Runs with SevenNet-0 in SevenNet are made on 9 crystals that contain gadolinium, one candidate at a time, to find one with a mean nearest-neighbour distance of 2.448 Å to within 0.030 Å. For guidance, the known mean atomic mass of each candidate:

| candidate | mean atomic mass (u) |
|---|---|
| GdGa3O6 (C2/m) | 46 |
| Gd2SiGe (Amm2) | 104 |
| Gd2Zn17 (R-3m) | 75 |
| LaGdAg4Sn4 (P4mm) | 120 |
| GdS (rock salt) | 95 |
| Ce2GdO3 (P-3m1) | 81 |
| GdY3Ti4O12 (Pm) | 40 |
| Gd2AuAs4 (P-4m2) | 116 |
| Gd2CuS4 (I4/mmm) | 72 |

The choice is steered by earlier results for crystals that contain gadolinium, in which mean atomic mass and mean nearest-neighbour distance mostly rise together, a higher mean atomic mass going with a larger mean nearest-neighbour distance.

1. Starting with GdGa3O6: 1.921 Å.
2. Since that is too low, GdS is run next for its higher mean atomic mass (95 u). It gives 2.802 Å.
3. By a linear estimate the target sits at a mean atomic mass of about 75 u, so the next candidate is Gd2Zn17, with 75 u, the nearest of those left. Result: 2.642 Å.
4. As the result is above the target, the next candidate should have a lower mean atomic mass. Gd2CuS4, at 72 u, comes out at 2.472 Å.

This crystal is the one sought, and the search ends.